On the choice of strain along [11-20] under uniaxial stress for a given volume per atom of CdAuSn2 (P-6m2)

This search seeks the strain along [11-20] under uniaxial stress for which CdAuSn2 (P-6m2) has a volume per atom of 25.756 Å³, with a tolerance of 0.010 Å³. Each run is a PBE calculation performed in VASP. Within this study, a crystal can be evaluated at -2.4, -1.2, 0, +1.2 and +2.4 % only.

Starting at 0 %, one obtains 25.844 Å³. The result up to this point is too high. Given that stretching a crystal usually gives it more volume, the setting -2.4 % is examined next. It gives 25.756 Å³. With this result inside the tolerance, the search is complete after two runs.